SCAN+rVV10 calculations in VASP 6.6.1 are run one candidate at a time to find which of 13 crystals of three elements has a minimum direct gap of 3.185 eV, within 0.200 eV. Known values of mean atomic mass for all candidates are as follows.

| candidate | structure | mean atomic mass (u) |
|---|---|---|
| PdSnS | Pca2_1 | 85.7 |
| SrHfO3 | I4/mcm | 62.8 |
| MgPb2S3 | Immm | 89.1 |
| KNbO3 | P4mm | 36.0 |
| Zn3HgSe4 | P-4m2 | 89.1 |
| AlIn3P4 | P3m1 | 61.9 |
| GaBN2 | P-4m2 | 27.1 |
| Sn4TeS7 | P3m1 | 68.9 |
| In2Ge2O7 | C2/m | 44.3 |
| ZrSn3Se8 | P-3m1 | 89.9 |
| BiFeO3 | R3c | 62.6 |
| TiPtGe | half-Heusler | 105.2 |
| LiScO2 | I4_1/amd | 21.0 |

For crystals of three elements, earlier results indicate that the minimum direct gap is mostly smaller where the mean atomic mass is higher, which informs the choice of candidate.

For the first candidate, AlIn3P4, the result is 1.503 eV. Since the result is too low, GaBN2 is chosen for its lower mean atomic mass (27.1 u). It gives 3.912 eV. Using a straight line through the last two results, the target mean atomic mass is about 37.6 u. Among the remaining candidates KNbO3 is closest, at 36.0 u, and yields 2.885 eV. Across three runs, the search did not find the wanted crystal. Going by the results and the guiding rule, its mean atomic mass ought to be between 27.1 u and 36.0 u. None of the untried candidates is in that range. The closest result came from KNbO3, at 2.885 eV.